This section seeks the biaxial strain in the (0001) plane that brings the band gap of HfS2 (CdI2 type) to 1.680 eV within 0.030 eV, using a series of G0W0@LDA calculations in ABINIT 10.8.3. Prior to these calculations, all structures were relaxed with PBE+D3(BJ). The set of settings at which calculations were possible is limited to -3, -1.5, 0, +1.5 and +3 %.

The first calculation, at 0 %, gives 1.796 eV.

Being too high, the first value calls for a second run, since the appropriate direction cannot be inferred from one result. At -1.5 %, the value is 1.672 eV.

Since this agrees with the target of 1.680 eV to within the tolerance, the search concludes after two runs.

The runs, when interpolated, suggest that the value would equal 1.680 eV exactly at about -1.40 %.